### Screening crystals of space group Cm that contain nitrogen for Debye temperature

Given 11 crystals of space group Cm that contain nitrogen, we look for one whose Debye temperature equals 556.85 K within 10.00 K, calculating candidates one by one with PET-MAD-S 1.6 in UPET.

Earlier calculations give the following values of volume per atom for the candidates.

```json
[
  {"candidate": "Ta4VCN4", "volume per atom (Å³)": 10.5},
  {"candidate": "Ga5AsP2N2", "volume per atom (Å³)": 16.6},
  {"candidate": "AlGa2SbN2", "volume per atom (Å³)": 15.3},
  {"candidate": "Al2In4As5N", "volume per atom (Å³)": 23.9},
  {"candidate": "HfTi5C3N3", "volume per atom (Å³)": 10.2},
  {"candidate": "ZrHfTi2N4", "volume per atom (Å³)": 10.8},
  {"candidate": "ZrTaNb4N6", "volume per atom (Å³)": 11.2},
  {"candidate": "Y3ScGaInN6", "volume per atom (Å³)": 13.0},
  {"candidate": "Zr3Hf2TiN6", "volume per atom (Å³)": 11.6},
  {"candidate": "TaNb4N5", "volume per atom (Å³)": 10.9},
  {"candidate": "Ga5AsP3N", "volume per atom (Å³)": 18.6}
]
```

In earlier results for crystals of space group Cm that contain nitrogen, crystals with a larger volume per atom mostly have a lower Debye temperature. This rule, which applies to crystals of space group Cm that contain nitrogen, directs the search.

The first run concerns AlGa2SbN2 and gives 427.52 K.

This is too low, so a crystal with a smaller volume per atom is tried next: Zr3Hf2TiN6, whose volume per atom is 11.6 Å³. It gives 560.29 K.

This is the required crystal. The search took two runs.